## A search through crystals with the half-Heusler structure that contain silicon for a given density

Calculations with PET-OMat-S in UPET, one candidate at a time, are used to find which of 11 crystals with the half-Heusler structure that contain silicon has a density of 9.5 g/cm³, allowing 0.2 g/cm³. The following table gives the known mean atomic mass for every candidate.

```
candidate	mean atomic mass (u)
GaAuSi	98
WMoSi	103
NbNiSi	60
PtWSi	136
VCoSi	46
VMoSi	58
TaNiSi	89
HfVSi	86
NiSiGe	53
PdMoSi	77
VNiSi	46
```

The choice is guided by a trend seen in earlier results for crystals with the half-Heusler structure that contain silicon: those with a higher mean atomic mass mostly have a higher density as well.

The search starts with VMoSi, which gives 5.7 g/cm³.

The result falls short, which calls for a crystal with a higher mean atomic mass. The choice falls on WMoSi, at 103 u, and the calculation gives 9.6 g/cm³.

With that, the target of 9.5 g/cm³ is met within the tolerance, and the search has found its crystal after two runs.